The aim is to locate the pressure for which the volume per atom of AuPd2 (Cmcm) comes to 15.96 Å³ within 0.04 Å³, using PET-OMat-S in UPET 0.3.1. Runs are only possible at 0, 2, 4 and 8 GPa, so the answer has to come from one of those settings.

The first run, at 8 GPa, gives 15.43 Å³. The value so far is too low, and since pressure lowers the volume per atom, the next setting to try is 4 GPa, which gives 15.76 Å³. A straight line through the last two runs reaches the target at about 1.6 GPa. The nearest available setting is 2 GPa, which gives 15.95 Å³. This is close enough to the target of 15.96 Å³, and the search ends after three runs.